**Matching a target density within a set of crystals of space group Pm**

The question is which of 9 crystals of space group Pm reaches a density of 2.72 g/cm³ within 0.10 g/cm³. Calculations with mBEEF in VASP address one candidate at a time. The table lists the mean atomic mass of each candidate, known beforehand.

| candidate | mean atomic mass (u) |
|---|---|
| Ba4ClF7 | 60 |
| Si5SnN8 | 27 |
| Mg4ClF7 | 22 |
| MgCd2Te3 | 105 |
| HfTi2NiSi4 | 56 |
| ZrHfTi2Si4 | 60 |
| Si2Ge3SnN8 | 36 |
| Cr2Pd3Pt5 | 140 |
| Ca4ClF7 | 27 |

The choice relies on earlier results for crystals of space group Pm: where the mean atomic mass is higher, the density is mostly higher.

Starting with MgCd2Te3, the calculation gives 5.02 g/cm³.

Above target. Ba4ClF7, whose mean atomic mass is lower at 60 u, gives 4.66 g/cm³.

A candidate with a lower mean atomic mass should bring the value down. The next one is Si2Ge3SnN8, whose mean atomic mass is 36 u, and it gives 4.88 g/cm³.

Against the rule of thumb, Si2Ge3SnN8 lies further from the target. So mean atomic mass does not decide alone. The search goes on. A candidate with a lower mean atomic mass should bring the value down. The next one is Mg4ClF7, whose mean atomic mass is 22 u, and it gives 2.70 g/cm³.

This crystal matches the target of 2.72 g/cm³. The search ends after four runs.